I now ask what strain along [0001] under uniaxial stress brings the minimum direct gap of B2SbAs (R3m) to 1.99 eV, allowing a tolerance of 0.01 eV. To find out, I carried out a series of mBJ calculations in VASP. I did not relax the structures with the method used for the properties but beforehand, with PBEsol. Calculations are available only at the following settings: -0.75, 0, +0.75 and +1.5 %.

The first run, at 0 %, gives 1.93 eV.

Being below the target, this result calls for a second run to establish the direction. At +1.5 % I obtain 1.99 eV.

With this result inside the tolerance, no further runs are needed. The search took two runs.